# Matching a target maximum zone-centre phonon frequency without LO shift within a set of crystals that contain tantalum

Among 16 crystals that contain tantalum, we look for one with a maximum zone-centre phonon frequency without LO shift of 802.4 cm⁻¹ within 20.0 cm⁻¹, calculating the maximum zone-centre phonon frequency without LO shift with SevenNet-l3i5 in SevenNet for one candidate at a time. We start from the known mean atomic mass of the candidates, listed below.

<table>
<tr><th>candidate</th><th>structure</th><th>mean atomic mass (u)</th></tr>
<tr><td>HfTa3C2N2</td><td>P3m1</td><td>97</td></tr>
<tr><td>TaSi2</td><td>I4/mmm</td><td>79</td></tr>
<tr><td>TaSi7Ge4C4</td><td>P3m1</td><td>45</td></tr>
<tr><td>KTa3O8</td><td>Pmmn</td><td>59</td></tr>
<tr><td>SrTaNO2</td><td>P4mm</td><td>63</td></tr>
<tr><td>LiLa2TaO6</td><td>P2_1/c</td><td>56</td></tr>
<tr><td>K2TaSbO6</td><td>Fm-3m</td><td>48</td></tr>
<tr><td>ScTaPb2S6</td><td>C2/m</td><td>83</td></tr>
<tr><td>TaV3O8</td><td>Cmmm</td><td>38</td></tr>
<tr><td>Li2TaNbSe6</td><td>R-3</td><td>76</td></tr>
<tr><td>Ta4Ru2C3N3</td><td>P-62m</td><td>84</td></tr>
<tr><td>KCaZrTaO6</td><td>F-43m</td><td>45</td></tr>
<tr><td>ScTaO4</td><td>Pc</td><td>48</td></tr>
<tr><td>HfTa3O8</td><td>Pmmm</td><td>71</td></tr>
<tr><td>Sr2ScTaO6</td><td>R-3</td><td>50</td></tr>
<tr><td>Cs3Ta2NbO9</td><td>P-3m1</td><td>67</td></tr>
</table>

Earlier results for crystals that contain tantalum show that those with a higher mean atomic mass mostly have a lower maximum zone-centre phonon frequency without LO shift. This guides the choice of candidates.

Our first calculation, for SrTaNO2, gives a maximum zone-centre phonon frequency without LO shift of 697.5 cm⁻¹. To bring the result up, we take a crystal with a lower mean atomic mass, namely LiLa2TaO6 at 56 u. Its result is 704.9 cm⁻¹. Since the result is too low, the next candidate has a lower mean atomic mass. We choose K2TaSbO6 (48 u) and obtain 850.3 cm⁻¹. From a linear estimate through the last two results, the target lies at a mean atomic mass of about 51 u. The closest remaining crystal, Sr2ScTaO6 (50 u), gives 802.4 cm⁻¹. The value lies within the tolerance, so this is the crystal in question and no further candidates need checking.